### Finding the biaxial strain in the (0001) plane at which SiC (R3m) reaches a target minimum direct gap

For SiC (R3m), which biaxial strain in the (0001) plane brings the minimum direct gap to 3.060 eV? We accept a result within 0.005 eV. Calculations are done with PBEsol, using VASP 6.6.1. The available settings are 0, +1, +2 and +3 %. No other values can be run.

First run: +2 %. Result: 3.024 eV. The result lies below the target. To see which way to move, we run at +3 %. The value there is 2.974 eV. The last two runs define a straight line. It meets the target at roughly +1.3 %. At +1 %, the nearest setting, we get 3.059 eV. At +1 % we get 3.059 eV. This is within the tolerance, so the search ends here after three runs.